From 10 crystals of space group Cmmm, a crystal is to be identified whose net spin moment per atom is 0.864 μB, within 0.010 μB. The net spin moment per atom is obtained one candidate at a time from r2SCAN+rVV10 calculations in the unnamed code. For each candidate, the volume per atom has already been calculated. The values are as follows.

```json
[
  {"candidate": "InMoO4", "volume per atom (Å³)": 11.9},
  {"candidate": "BaCo2O3", "volume per atom (Å³)": 14.5},
  {"candidate": "VSnO4", "volume per atom (Å³)": 10.9},
  {"candidate": "Mn3Cd2Re3Ge4", "volume per atom (Å³)": 17.5},
  {"candidate": "Ti2VWO8", "volume per atom (Å³)": 10.6},
  {"candidate": "Zr2VWO8", "volume per atom (Å³)": 12.0},
  {"candidate": "SrCo2O3", "volume per atom (Å³)": 12.8},
  {"candidate": "BaNi3O4", "volume per atom (Å³)": 14.3},
  {"candidate": "Hf2VWO8", "volume per atom (Å³)": 11.8},
  {"candidate": "MnCd2Re5Ge4", "volume per atom (Å³)": 17.7}
]
```

Since earlier results for crystals of space group Cmmm show that a larger volume per atom mostly accompanies a larger net spin moment per atom, this relation serves as a guide in choosing among the candidates.

The first crystal calculated is Zr2VWO8, with a result of 0.250 μB.

As the value falls short of the target, the next candidate should have a larger volume per atom. This is Mn3Cd2Re3Ge4, at 17.5 Å³, which gives 0.858 μB.

The result matches the target of 0.864 μB within the tolerance, so this crystal is the one looked for, found after two runs.